## Finding a crystal with a chosen Young's modulus among crystals that contain phosphorus

Calculations with PBEsol in VASP are used to find which of 9 crystals that contain phosphorus reaches a Young's modulus of 162.9 GPa, within 8.0 GPa. We go through the candidates one by one. The mean nearest-neighbour distance of each candidate has been calculated before. These results are collected below.

\begin{tabular}{lr}
\hline
candidate & mean nearest-neighbour distance (Å) \\
\hline
GaIn3SbP3 (Pm) & 2.50 \\
NbP2 (C2/m) & 2.45 \\
Al3In2P5 (R3m) & 2.40 \\
Ga2BAsP2 (I-4m2) & 2.22 \\
ZnPbP2 (P-4m2) & 2.43 \\
TiPN3 (Amm2) & 1.70 \\
CsZn4AsP2 (P4/mmm) & 2.58 \\
TiMoP2 (Imm2) & 2.44 \\
AlTlAsP (P3m1) & 2.45 \\
\hline
\end{tabular}

Among crystals that contain phosphorus, a larger mean nearest-neighbour distance has mostly gone with a lower Young's modulus in earlier results. This helps us decide which candidate to try.

We begin with ZnPbP2. Its Young's modulus comes out as 84.3 GPa. We are below the target, so the next crystal should have a smaller mean nearest-neighbour distance. Ga2BAsP2 fits, with 2.22 Å, and gives 151.2 GPa. The result falls short of the target. So we look for a smaller mean nearest-neighbour distance and take TiPN3, with 1.70 Å. Its result is 163.1 GPa. This crystal meets the target of 162.9 GPa. The search took three runs.